Task: find the thickness of a film with (100) faces that brings the density of states near the Fermi level of IrSi (Pnma) to 0.636 states/eV per atom (tolerance 0.005 states/eV per atom). Method: r2SCAN+SOC, program: the unnamed code. The structures used here are those relaxed with PBE. Runs can be carried out at 8.4, 11.1, 13.9 and 16.7 Å and at no other setting.

At 11.1 Å, the first run yields 0.616 states/eV per atom.

Too low, direction unknown. Second run at 8.4 Å: 0.633 states/eV per atom.

The tolerance is met, so no further run is needed.